## Progress on matching a set effective electron mass among crystals of space group P-6m2

We have been working through 12 crystals of space group P-6m2 to find one with an effective electron mass of 0.93 mₑ, within 0.03 mₑ, by calculating the effective electron mass of each candidate in turn with rev-vdW-DF2 in Quantum ESPRESSO. The table below lists the band gap of the candidates, taken from calculations carried out earlier.

```
candidate	band gap (eV)
GaBP2	0.836
B6PN5	0.421
B6AsN5	0.298
WMo3O8	0.497
WMo3Se8	0.846
WMo3S8	0.836
AlGaB2N4	1.278
Ga2B2AsN3	0.711
Ge3SnCl8	1.964
WMoS4	0.874
WMo3Te6Se2	0.374
Ge3SnI8	1.167
```

Earlier results for crystals of space group P-6m2 show that those with a larger band gap mostly also have a larger effective electron mass, and this was used to guide the choice of candidates.

The first candidate was B6PN5, whose effective electron mass came out as 0.09 mₑ.

With the value below the target, we moved to Ge3SnCl8, whose band gap of 1.964 eV is larger, and found 1.41 mₑ.

The last two results, joined by a straight line, suggest a band gap of about 1.403 eV. The nearest remaining candidate is AlGaB2N4 (1.278 eV), for which we found 0.77 mₑ.

Taken together, the results so far and the rule that guided the search place the wanted crystal at a band gap between 1.278 eV and 1.964 eV, yet none of the untried candidates falls in that range, so the search ends here without a match. The closest result was that of AlGaB2N4, at 0.77 mₑ.